**Finding the right strain along [100] under uniaxial stress for a chosen volume per atom in ZnHgO2 (Cmmm)**

The goal is a volume per atom of 16.00 Å³ for ZnHgO2 (Cmmm), give or take 0.01 Å³. The question is what strain along [100] under uniaxial stress gets there. We use MACE-MPA-0 calculations in MACE to find out. Runs were possible at a fixed set of settings only. These were 0, +1.2, +2.4 and +3.6 %.

The search begins at +2.4 %, with a result of 16.14 Å³. The current value is too high. Here the physics helps, since stretching a crystal usually gives it more volume. The next setting is therefore +1.2 %. It gives 16.07 Å³. A linear estimate from the last two results points to about 0.0 %. We run the closest setting, 0 %, and get 16.00 Å³. This is close enough to the target of 16.00 Å³. The search stops after three runs.